Al2SbP (R3m): adjusting the pressure to reach a set minimum optical phonon frequency

The task in this exercise is to find the pressure that brings the minimum optical phonon frequency of Al2SbP (R3m) to 46 cm⁻¹, to within 1 cm⁻¹, using PBEsol as implemented in SIESTA. Calculations are available only at the following settings: 0, 2, 4, 6 and 8 GPa.

We begin at 0 GPa and obtain 71 cm⁻¹. Here the first result is too high, and it came from an extreme setting. That leaves settings on one side only. Taking 4 GPa next, we obtain 60 cm⁻¹. Drawing a straight line through the last two points gives an estimate of about 9.1 GPa. We run the nearest setting, 8 GPa, and get 46 cm⁻¹. With this result inside the tolerance, the search ends after three runs.